**The minimum direct gap of crystals of space group C2/m and the search for a target value**

Among 8 crystals of space group C2/m, we look for one whose minimum direct gap comes to 1.38 eV, with a tolerance of 0.10 eV. We compute the minimum direct gap candidate by candidate, using AM05 in VASP.

Earlier calculations give the volume per atom of each candidate, as listed below.

```
candidate  volume per atom (Å³)
SiGe2                     22.05
Cs2CuAuO2                 28.57
Ge3SnTe4                  27.16
Ba2TaBiO6                 15.61
SnPb3Te4                  33.10
Sr2HfSnO6                 13.42
Nb2O5                     13.92
Cs2CuAgO2                 28.30
```

Earlier results show a trend for crystals of space group C2/m. When their volume per atom is larger, their minimum direct gap is mostly smaller, so I let this guide the choice.

For the first candidate, SnPb3Te4, we obtain 0.46 eV.

To raise the result, we look for a crystal with a smaller volume per atom. Cs2CuAgO2, at 28.30 Å³, gives 1.34 eV.

That is close enough to 1.38 eV, and the search ends with this crystal.